## Solution: choosing the biaxial strain in the (010) plane that gives TiVP2 (Imm2) its wanted mean nearest-neighbour distance

Problem: at which biaxial strain in the (010) plane does the mean nearest-neighbour distance of TiVP2 (Imm2) reach 2.439 Å, within 0.001 Å? Calculations with PBE in VASP 6.6.1 answer this. At settings other than 0, +0.8, +1.6 and +2.4 %, no runs are possible.

At 0 %, the first run gives 2.426 Å.
Known from physics: stretching a crystal usually moves its atoms apart. With the current value too low, the search moves to +1.6 % and obtains 2.439 Å.
Since this lies within the tolerance of the target value, no further runs are needed.